A crystal with a target lattice parameter a from a set of crystals of space group P3m1

Which of 13 crystals of space group P3m1 has a lattice parameter a of 4.0826 Å within 0.0500 Å is determined by PBE+D3 calculations in CP2K, one candidate at a time. The candidates, with their known mean atomic mass:

```json
[
  {"candidate": "Zn2TeSe", "mean atomic mass (u)": 84.33},
  {"candidate": "Ga2SbAs", "mean atomic mass (u)": 84.03},
  {"candidate": "Zn2Cd2TeS3", "mean atomic mass (u)": 72.42},
  {"candidate": "Al2SbAs", "mean atomic mass (u)": 62.66},
  {"candidate": "BaGaGeH", "mean atomic mass (u)": 70.17},
  {"candidate": "LiGaInCuO4", "mean atomic mass (u)": 39.88},
  {"candidate": "AlGaBi2", "mean atomic mass (u)": 128.67},
  {"candidate": "GaInSb2", "mean atomic mass (u)": 107.02},
  {"candidate": "InAlSb2", "mean atomic mass (u)": 96.33},
  {"candidate": "Hg3Te2S", "mean atomic mass (u)": 148.17},
  {"candidate": "In2SbAs", "mean atomic mass (u)": 106.58},
  {"candidate": "AlBPN", "mean atomic mass (u)": 20.69},
  {"candidate": "ZnSiAsP", "mean atomic mass (u)": 49.84}
]
```

For crystals of space group P3m1, earlier results show mean atomic masses and lattice parameters a rising together in most cases, and the choice of candidates follows this.

1. We start with LiGaInCuO4, which gives 3.1678 Å.
2. To raise the result, GaInSb2 is chosen for its higher mean atomic mass of 107.02 u. It gives 4.5133 Å.
3. A straight line through the last two points meets the target at a mean atomic mass of about 85.53 u, so Zn2TeSe (84.33 u) is next. It gives 4.1741 Å.
4. Linear estimation from the last two results suggests a mean atomic mass near 78.21 u. Among the remaining crystals, Zn2Cd2TeS3 with 72.42 u is closest and gives 4.0706 Å.

The result meets the target of 4.0826 Å within tolerance, and the search ends with this crystal after four runs.